### Tuning the product of resistivity and mean free path of ScS (rock salt) by pressure

For ScS (rock salt), we want the pressure at which its product of resistivity and mean free path equals 8.362 ×10⁻¹⁶ Ω m² within 0.020 ×10⁻¹⁶ Ω m². Runs with r2SCAN in the unnamed plane-wave code settle this. The settings available for the runs were 0, 2, 4 and 8 GPa, and no others.

Our first run is at 0 GPa, and it comes out at 8.688 ×10⁻¹⁶ Ω m².

Our first run used the outermost setting there is, and the value it gave is too high. That leaves just one side to explore, so we move on to 2 GPa, which yields 8.613 ×10⁻¹⁶ Ω m².

A linear estimate from the last two runs puts the target near 8.7 GPa, so we run at 8 GPa, the closest setting available, and get 8.375 ×10⁻¹⁶ Ω m².

With this result inside the tolerance, we can stop the search.

To keep track of them, the runs are listed here in the same order in which they were done.

| pressure (GPa) | resistivity × mean free path (×10⁻¹⁶ Ω m²) |
|---|---|
| 0 | 8.688 |
| 2 | 8.613 |
| 8 | 8.375 |